For Li2S (antifluorite), the aim is a lattice parameter a of 5.8028 Å within 0.0100 Å. The share of S replaced by Se is varied, and each setting is calculated with PBEsol in VASP 6.6.1. The calculations are restricted to the following settings: 0, 25, 50, 75 and 100 %.

Starting at 100 %, we obtain 5.9472 Å. With the first run at the extreme setting and its value too high, there is no room to move outward. The search proceeds with 75 % and obtains 5.8747 Å. From a straight line through the latest two values, the target falls at roughly 50 %. Running the nearest setting, 50 %, gives 5.8009 Å. The search is therefore complete after three runs.

For reference, every run from the preceding steps is collected here in chronological order.

```
share replaced (%)   a (Å)
100                 5.9472
75                  5.8747
50                  5.8009
```